The gap between filled and empty levels of point defects in crystals that contain zinc and selection of a candidate with the target value

A crystal with a gap between filled and empty levels of 4.867 eV, within 0.200 eV, was searched for among 15 point defects in crystals that contain zinc. To this end, the gap between filled and empty levels was computed with VASP, using HSE06, for one candidate at a time.

Earlier calculations provide the change in volume per atom for every candidate. These values are given below.

```
candidate	crystal structure	defect	change in volume (%)
ZnSiP2	I-42d	25% Sn	4.693
MgZnSe2	Cm	Al-doped, +0.8% biaxial strain in the (10-10) plane, cell of 32 atoms	1.046
KZn2BBr2O3	R32	Cd-doped, cell of 63 atoms	1.327
ZnTe	zinc blende	6.25% Ga	1.394
ZnCdSn2As4	I-4	Al-doped, cell of 40 atoms	0.880
ZnS	P6_3mc	Co-doped, cell of 32 atoms	-0.187
Zn2PN3	Cmc2_1	25% Sb	5.870
ZnHgSeS	Cm	12.5% Au, −3% biaxial strain in the (10-10) plane	0.820
Zn2Si2As3P	C2	Ge-doped, cell of 32 atoms	1.113
ZnO	zinc blende	6.25% H	0.941
ZnSe	zinc blende	Hg-doped, cell of 54 atoms	0.969
MgZnO2	I-42d	25% Li, +0.75% biaxial strain in the (001) plane	-0.818
InGaZnO4	R3m	Sb-doped, cell of 28 atoms	1.838
ZnSiO3	R-3	25% Sn	7.030
ZnSnP2	I-42d	25% Br	3.330
```

Earlier results for point defects in crystals that contain zinc show that those with a larger change in volume per atom mostly have a larger gap between filled and empty levels. This trend was used to guide the choice of candidates.

Initially, ZnO with 6.25% H was calculated, and its gap between filled and empty levels was found to be 0.000 eV.

As the value was too low, ZnSiO3 with 25% Sn was taken next because of its larger change in volume per atom of 7.030 %. A value of 4.933 eV was obtained.

This crystal matches the target of 4.867 eV within the tolerance and was accordingly taken as the result of the search.